## Adjustment of strain along [11-20] under uniaxial stress toward a set transverse strain for MgZnO2 (P3m1)

The target was a transverse strain of 1.232 % for MgZnO2 (P3m1), within 0.100 %, reached by varying the strain along [11-20] under uniaxial stress. The calculations used rigid-ion Morse in LAMMPS. Runs were possible only at -3, -1.5, +1.5 and +3 %.

At +1.5 %, the first run gave -0.671 %. The last value came out too low. As a crystal that is stretched in one direction usually shrinks across it, the appropriate side was clear, and -3 % produced 1.194 %. This was within the tolerance, and the search for 1.232 % ended after two runs.